A target formation energy among crystals that contain bismuth

Using MACE 0.3.16 and MACE-MPA-0, the formation energy of 9 crystals that contain bismuth is calculated one candidate at a time until a value of -1.124 eV/atom within 0.100 eV/atom is found. The table below lists the volume per atom of each candidate, taken from earlier calculations.

| candidate | volume per atom (Å³) |
|---|---|
| In2Ag3BiO6 (C2/m) | 16.5 |
| SrMnPbBi (I4/mmm) | 30.1 |
| Fe3Bi3S8 (R-3m) | 22.1 |
| InAu2BiO4 (P-3m1) | 17.1 |
| Al2AuBi2 (C2/c) | 24.5 |
| Ba2TaBiO6 (R-3) | 16.3 |
| LuAl2BiO6 (R3) | 11.0 |
| InBi3Se2O4 (Amm2) | 18.5 |
| BiSbTe3 (C2/m) | 35.7 |

Among crystals that contain bismuth, a larger volume per atom has mostly gone with a higher formation energy in earlier results. The choice of candidate is guided by this. The search starts with Al2AuBi2, which gives -0.048 eV/atom. As the last value lies above the target, In2Ag3BiO6, with a smaller volume per atom of 16.5 Å³, follows. It yields -1.088 eV/atom. This result is close enough to -1.124 eV/atom, and the crystal is taken as the one sought. In total, two runs were made.